## Screening crystals of space group Cmc2_1 for a target band gap

Here we look for a crystal among 8 crystals of space group Cmc2_1 with a band gap of 0.253 eV, within 0.040 eV, calculating the band gap with WC in Quantum ESPRESSO candidate by candidate. Each crystal structure had first been relaxed with PBEsol, and these calculations build on that. Each candidate's mean atomic mass is already available, as listed here.

\begin{tabular}{lr}
\hline
candidate & mean atomic mass (u) \\
\hline
Ba2PbAs2 & 126.34 \\
Mg3TeSe2 & 59.74 \\
Ba2PbBi2 & 179.96 \\
RbKS3 & 44.15 \\
RbNaS3 & 40.93 \\
Ba2PbSb2 & 145.08 \\
Ba2YInSe5 & 97.03 \\
Ba2PbP2 & 108.76 \\
\hline
\end{tabular}

Among crystals of space group Cmc2_1, a higher mean atomic mass has mostly gone with a smaller band gap in earlier results. That is a useful guide for picking the next candidate.

1. The first candidate is Ba2PbSb2, and its band gap comes out as 0.175 eV.
2. That is too low, so the next candidate has a lower mean atomic mass: Ba2PbAs2, with 126.34 u. It gives 0.198 eV.
3. A straight line through the last two results puts the target at a mean atomic mass of about 81.53 u. Of the candidates left, Ba2YInSe5 comes nearest, at 97.03 u, and gives 1.038 eV.
4. A linear estimate based on the last two results gives a mean atomic mass of about 124.42 u. Since Ba2PbP2 is nearest among those left, at 108.76 u, it is calculated next and gives 0.265 eV.

That matches 0.253 eV within the tolerance, so this crystal is the one sought, found after four runs.